Minimum direct gap among crystals of space group P-3m1

In this part we want to find which of 12 crystals of space group P-3m1 has a minimum direct gap of 3.1 eV, within 0.1 eV. The minimum direct gap is calculated for one candidate at a time with LDA in FLEUR. Before these calculations, the crystal structures had been relaxed with r2SCAN+D3(BJ).

Here is the mean atomic mass of each candidate, which is known before the search starts.

| candidate | mean atomic mass (u) |
|---|---|
| GeSn3Se8 | 88.4 |
| WMoSe2S2 | 83.6 |
| ZrHfS4 | 66.3 |
| ZrHf4Se10 | 106.3 |
| Bi2Sb4Te9 | 136.9 |
| ZrSnS4 | 56.4 |
| HfPtS4 | 83.6 |
| ZnCd2Cl6 | 55.9 |
| BeSe | 44.0 |
| Al2TeSe | 65.1 |
| TiSn3Se4S4 | 70.7 |
| WMoS4 | 68.0 |

Our choice was guided by earlier results for crystals of space group P-3m1, where those with a higher mean atomic mass mostly have a smaller minimum direct gap.

We started with ZrHfS4, which gives 1.4 eV. This is too low, so next we tried a crystal with a lower mean atomic mass: ZnCd2Cl6, whose mean atomic mass is 55.9 u. It gives 3.3 eV. A straight line through the last two results puts the target at a mean atomic mass of about 57.0 u. Of the candidates left, ZrSnS4 comes nearest (56.4 u), and it gives 1.5 eV. We made three runs in total and did not find the crystal we were after. From what we have seen so far, and following the rule that guided the search, its mean atomic mass should be somewhere between 55.9 u and 56.4 u. Unfortunately, no candidate we have not tried yet lies between those two values. The best we managed was 3.3 eV, for ZnCd2Cl6.